For CdTe (zinc blende), the pressure was sought at which the Debye temperature equals 154.03 K, within 0.70 K. The answer was obtained from PBEsol calculations in Quantum ESPRESSO. The answer has to be looked for among 0, 1, 2 and 4 GPa, since runs are possible at these settings only.

At 0 GPa, the first run gave 160.15 K. Since the first run already used an extreme setting and its value came out too high, the search could only continue in one direction. The next run was made at 1 GPa, which gave 157.57 K. The last two runs, joined by a straight line, reach the target at about 2.4 GPa. The run at 2 GPa, the nearest available setting, gave 154.50 K. This agrees with the target of 154.03 K within the tolerance. In total, three runs were made.